At what biaxial strain in the (100) plane does the minimum direct gap of Si5GeN8 (I-4) come to 3.45 eV, within a tolerance of 0.01 eV? Calculations with PBEsol in SIESTA are used to find out. The crystal structures used here had been relaxed beforehand with PBE. Calculations for this entry are available only at 0, +0.75, +1.5 and +2.25 %.

The opening run is made at 0 % and comes out at 3.60 eV. Too high at the extreme setting, so the next run moves inward. At +0.75 % the result is 3.53 eV. Taking a straight line through the previous two runs, the target falls at about +1.61 %, and the closest setting that can be used, +1.5 %, produces 3.45 eV. With this the result falls inside the tolerance, so no further runs are needed.